This search targets a lattice parameter a of 16.6537 Å (within 0.0200 Å) for ScBP2 (Amm2), varying the pressure. All runs use PBEsol in VASP. Runs can be performed at 0, 4, 8 and 12 GPa, but not at any intermediate setting.

Starting at 0 GPa, we obtain 16.9565 Å. The value we have is too high, and pressure usually shortens the lattice parameters. This places the next run at 4 GPa, which returns 16.8380 Å. A linear estimate from the last two results points to about 10.2 GPa, so we run at 12 GPa and obtain 16.6507 Å. This matches the target of 16.6537 Å within the tolerance, so the search ends.